## Screening of crystals that contain phosphorus by band gap

Which of 8 crystals that contain phosphorus has a band gap of 1.7 eV, within 0.2 eV? The band gap is calculated for one candidate at a time, with PBE in CP2K 2026.2. The crystal structures were relaxed beforehand with PBEsol.

Each candidate's mean atomic mass is known in advance:

| candidate | mean atomic mass (u) |
|---|---|
| Mg2P2O7 (C2/m) | 20.23 |
| Al3AsP2O12 (C2) | 22.77 |
| AlP (zinc blende) | 28.98 |
| SrAg4BiP (R3m) | 108.44 |
| ZnCd5BiAsP2 (Amm2) | 97.33 |
| Cr2AsP (Pmn2_1) | 52.47 |
| SrTaP2Br (Ima2) | 82.08 |
| AgP2 (P2_1/c) | 56.61 |

Known trend for crystals that contain phosphorus: as mean atomic mass rises, band gap mostly falls. The choice of candidates follows this.

First: Mg2P2O7. Result: 5.4 eV. The result is above the target. SrTaP2Br has a higher mean atomic mass (82.08 u) and is tried next. It gives 0.0 eV. By a straight line through the last two points, the target lies at a mean atomic mass of about 62.61 u. The next pick is AgP2 (56.61 u), which gives 0.6 eV. The value is too low, so the search moves to a lower mean atomic mass. AlP has 28.98 u, and its result is 1.7 eV. This is the crystal that was looked for. The search ends here.